At which pressure does the lattice parameter c of CsReO4 (I4_1/amd) come to 14.0406 Å, within 0.0300 Å? I settle this with PBEsol calculations in SIESTA 5.4.2. My calculations are restricted to the settings 0, 2, 4, 6 and 8 GPa, so I cannot evaluate any value in between.

My first calculation is at 0 GPa, with a result of 14.6990 Å. The last run left the value too high. Given that pressure usually shortens the lattice parameters, the next setting should be 2 GPa. With it I get 14.4632 Å.

Drawing a straight line through the last two runs puts the target at roughly 5.6 GPa. I take 6 GPa, the nearest available, and get 14.1504 Å. The linear estimate from the last two runs is about 7.4 GPa. The closest setting is 8 GPa. It gives 14.0335 Å. With this the target is met, and I close the search after four runs.